V2H (C222): vary biaxial strain in the (100) plane until the density is 5.954 g/cm³ (tolerance 0.008 g/cm³). Calculated with r2SCAN using VASP. Runs are available only at -2.4, -1.6, -0.8 and 0 %.

Start at 0 %. Result: 5.861 g/cm³.

The result is too low, and stretching a crystal usually lowers its density. That points to -1.6 %, which was run next and gives 5.959 g/cm³.

The result is close enough to 5.954 g/cm³. Search ends.